Here we have 12 crystals of four elements. We want one whose effective electron mass is 0.76 mₑ, give or take 0.07 mₑ. The runs use PBE in Quantum ESPRESSO 7.5, one candidate at a time. The atomic positions and cells had been relaxed with PBEsol before these runs.

Earlier calculations give the minimum direct gap of each candidate. The table below lists them.

```
candidate    structure  minimum direct gap (eV)
NaLiAl2S4       C222_1                      3.5
CaZr2SnO6       P4/mmm                      2.7
Al2In2Sb3As       Pmm2                      0.4
LaYAl2O6         I-42m                      3.7
Sr2HfTiO6         P4mm                      2.7
LuTa2AlO8           P2                      4.0
LaMg2Te3F        P-6m2                      1.5
Al2GaInO6           R3                      3.2
AlGaIn2Te6          P1                      0.6
LuYAl2O6         I-42m                      3.9
La2YScO6        P2_1/c                      4.3
LaLuTa2O8           P2                      4.2
```

Among crystals of four elements, a larger minimum direct gap mostly goes with a larger effective electron mass. Earlier results show this. It guides our choice.

First we calculate Sr2HfTiO6. Its effective electron mass is 0.68 mₑ.

The result is too low. A crystal with a larger minimum direct gap should help. We choose Al2GaInO6, at 3.2 eV, and get 0.32 mₑ.

The result for Al2GaInO6 moved away from the target, against the rule of thumb. So the minimum direct gap is not all that counts. We continue the search. Since the value fell short of the target, LuTa2AlO8, with its larger minimum direct gap of 4.0 eV, was taken next, giving 2.42 mₑ.

The straight line through the last two results reaches the target at a minimum direct gap of about 3.4 eV, and NaLiAl2S4 (3.5 eV) is closest among those left. It gives 0.36 mₑ.

Linear estimate puts the minimum direct gap at about 3.6 eV, so LaYAl2O6 (3.7 eV) is next. It gives 0.65 mₑ.

This is too low. So we pick a crystal with a larger minimum direct gap: LuYAl2O6, with 3.9 eV. It gives 0.71 mₑ.

It is within the tolerance, so the search ends with this crystal.